Which of 13 crystals of three elements has a heat capacity at 300 K of 18 J/(K·mol of atoms), within 1 J/(K·mol of atoms)? The heat capacity at 300 K is calculated for one candidate at a time, with PBEsol in VASP 6.6.1.

For each candidate, the mean nearest-neighbour distance is already available from earlier calculations.

```
candidate          mean nearest-neighbour distance (Å)
LiAlCu2 (Heusler)                               2.5200
TaNbW2 (Pmmm)                                   2.7724
CuBTe2 (I-42d)                                  2.3462
Y3In2Ag (P-3m1)                                 3.1406
Zr2TiC3 (I4/mmm)                                2.2159
SrCd2P2 (P-3m1)                                 2.7118
AlIn3As4 (P-43m)                                2.5369
Mg8GeSn3 (Pm-3m)                                2.8388
GaB2P3 (P3m1)                                   2.0176
LiLuO2 (I4_1/amd)                               2.1700
SnPbTe2 (R-3m)                                  3.1675
In4Sb3P (P-43m)                                 2.6818
AlBAs2 (P-4m2)                                  2.2158
```

For crystals of three elements, earlier results suggest that the mean nearest-neighbour distance and the heat capacity at 300 K tend to rise together. Candidates with a larger mean nearest-neighbour distance are therefore expected to have a higher heat capacity at 300 K. We start with CuBTe2, which gives 22 J/(K·mol of atoms). Too high. A smaller mean nearest-neighbour distance should help, so GaB2P3 (2.0176 Å) comes next and yields 18 J/(K·mol of atoms). The result is close enough to 18 J/(K·mol of atoms), so this crystal is the one the search was looking for.